Calculations with PBE, carried out in VASP, are used to find the pressure that brings the maximum zone-centre phonon frequency without LO shift of B6P (R-3m) to 1060.5 cm⁻¹, within 2.0 cm⁻¹. Calculations are available only at the following settings: 0, 1.5, 3 and 6 GPa.

The first run, at 0 GPa, gives 1042.4 cm⁻¹.

Too low a value at the very first setting, which lies at one end of the range, leaves settings on one side only. Of these, 1.5 GPa is tried next and gives 1052.0 cm⁻¹.

The last two runs, joined by a straight line, point to roughly 2.8 GPa. 3 GPa is the closest setting available and yields 1061.4 cm⁻¹.

The search is complete after three runs, since the result lies within the tolerance.